Adjusting share of Ge replaced by Si to reach a specified formation energy in Ge2N2O (Cmc2_1)

For Ge2N2O (Cmc2_1), the share of Ge replaced by Si is varied until the formation energy comes to −1.209 eV/atom, within 0.060 eV/atom. The calculations use MACE-MPA-0+D3(BJ) in MACE. The choice of setting is restricted to 0, 25, 50, 75 and 100 %.

At 0 %, the result is −0.694 eV/atom. Because the first run sat at the edge of the range and its value was too high, the search can only move in one direction. 25 % is next and yields −0.970 eV/atom.

A straight line through the last two runs reaches the target at about 47 %. The nearest available setting is 50 %, which gives −1.248 eV/atom. With −1.248 eV/atom at 50 %, the target is met after three runs.